Calculations with PBE in VASP are used to determine the biaxial strain in the (001) plane at which CaO (rock salt) has a mean nearest-neighbour distance of 2.3948 Å, within 0.0020 Å. Runs can be carried out at 0, +1, +2 and +3 %, and at no other settings.

A first calculation is made at +3 % and gives 2.3818 Å. Because the opening run at the extreme end of the range already produced a value below the target, the search could move in one direction only. At +1 % the result was 2.4063 Å.

A linear estimate based on the last two results gives about +1.9 %. At +2 %, the nearest available setting, the value is 2.3938 Å. This lies within the tolerance, and the search ends.